Which of 10 crystals that contain tin has a formation energy of -1.8861 eV/atom, within 0.0900 eV/atom? The formation energy is calculated for one candidate at a time, with PBEsol in VASP. Known mean nearest-neighbour distances from earlier calculations, listed by candidate:

```
candidate,mean nearest-neighbour distance (Å)
Zn4SiSn3P8 (C2),2.35
HfSiSnO6 (P2),1.76
BaSn2PbO6 (Imm2),2.17
TiSn3O6 (P4/mmm),2.12
Ni3Cu3Sn2 (Amm2),2.54
SnPb2S3 (P-3m1),2.91
SnPb (F222),3.09
HgSnAsN (R3m),2.34
NbSn2Te6 (C2/m),2.86
Ti2SnPb3O9 (Cmmm),2.09
```

For crystals that contain tin, earlier results link mean nearest-neighbour distance and formation energy. A larger mean nearest-neighbour distance mostly means a higher formation energy. The next candidate is chosen on that basis.

1. Starting candidate: SnPb2S3, with -0.5178 eV/atom.
2. The result is above the target. Zn4SiSn3P8 has a smaller mean nearest-neighbour distance (2.35 Å) and is tried next. It gives -0.2017 eV/atom.
3. The rule of thumb fails for Zn4SiSn3P8. Other factors besides the mean nearest-neighbour distance matter. The search continues. As the value was too high, HfSiSnO6 was taken next because of its smaller mean nearest-neighbour distance of 1.76 Å. A value of -2.4957 eV/atom was obtained.
4. The result is below the target. Ti2SnPb3O9 has a larger mean nearest-neighbour distance (2.09 Å) and is tried next. It gives -2.0877 eV/atom.
5. A straight line through the last two results puts the target at a mean nearest-neighbour distance of about 2.25 Å. BaSn2PbO6 comes nearest among those left, at 2.17 Å. It gives -1.9008 eV/atom.

This is the crystal that was looked for. The search ends here.